In this part we want to find which of 14 crystals that contain arsenic has a longitudinal speed of sound of 3.989 km/s, within 0.070 km/s. The longitudinal speed of sound is calculated for one candidate at a time with PET-OMat-S in UPET 0.3.1. From earlier calculations we already know the mean nearest-neighbour distance for every candidate. These values are shown here:

| candidate | structure | mean nearest-neighbour distance (Å) |
|---|---|---|
| Al3Sb2As | P3m1 | 2.596 |
| Al4Ga2Sb3As2P | Pm | 2.524 |
| Al2In4As3P3 | Cm | 2.521 |
| In4SbAsP2 | C2 | 2.644 |
| AlIn4As5 | Cm | 2.615 |
| Ca3Ag3As2P | P-6 | 2.815 |
| Ga3As2P | I-4m2 | 2.446 |
| Ga3InAsN3 | P3m1 | 2.068 |
| TiAs | NiAs type | 2.610 |
| Al2Ga2AsP3 | Amm2 | 2.395 |
| In4SbAsP2 | P-42m | 2.652 |
| PtAs2 | Pnnm | 2.487 |
| AlIn4AsN4 | Imm2 | 2.170 |
| In6SbAs5 | Cm | 2.693 |

Earlier results for crystals that contain arsenic show that those with a larger mean nearest-neighbour distance mostly have a lower longitudinal speed of sound. We used this to guide which candidate to try. First we calculated AlIn4AsN4: 5.002 km/s. The result is too high. PtAs2, with a mean nearest-neighbour distance of 2.487 Å, is a candidate with a larger mean nearest-neighbour distance, and it gives 4.630 km/s. Since this is too high, the next candidate should have a larger mean nearest-neighbour distance. We chose In6SbAs5 (2.693 Å) and got 3.794 km/s. A straight line through the last two results puts the target at a mean nearest-neighbour distance of about 2.645 Å. Of the candidates left, In4SbAsP2 (C2) comes nearest (2.644 Å), and it gives 4.016 km/s. That is close enough, so this is the one.